## A hunt through crystals that contain hafnium for a given formation energy

Among 14 crystals that contain hafnium, we seek one whose formation energy is -1.91 eV/atom, within 0.10 eV/atom. Calculations with r2SCAN in GPAW check the candidates one at a time. For each candidate, the mean nearest-neighbour distance comes from earlier calculations. They are listed here.

| candidate | mean nearest-neighbour distance (Å) |
|---|---|
| HfTiPb2O6 (R3m) | 2.0577 |
| Hf3TaSi8 (C222) | 2.5964 |
| HfSe (WC type) | 2.7174 |
| HfO2 (fluorite) | 2.1905 |
| HfTi3Si8 (Amm2) | 2.5028 |
| HfSi2 (P6/mmm) | 2.5166 |
| Hf2VC3 (P2/m) | 2.2210 |
| HfW (R-3m) | 2.9665 |
| HfTi3N4 (Cmmm) | 2.1478 |
| HfTiMoSi6 (P2) | 2.5546 |
| ZrHfTi2S8 (C222) | 2.4412 |
| HfGeO4 (Cmmm) | 1.9338 |
| HfTaC (P3m1) | 2.2259 |
| Zr6HfTiN8 (P2/m) | 2.2513 |

Earlier results give a useful hint, at least for crystals that contain hafnium. The mean nearest-neighbour distances and formation energies mostly move together. So a candidate with a larger mean nearest-neighbour distance likely has a higher formation energy.

The search begins with Hf3TaSi8. The calculation gives -0.47 eV/atom.

The result is above the target. We turn to a crystal with a smaller mean nearest-neighbour distance: Zr6HfTiN8, at 2.2513 Å. Its result is -1.93 eV/atom.

So the search has found its crystal. It took two runs.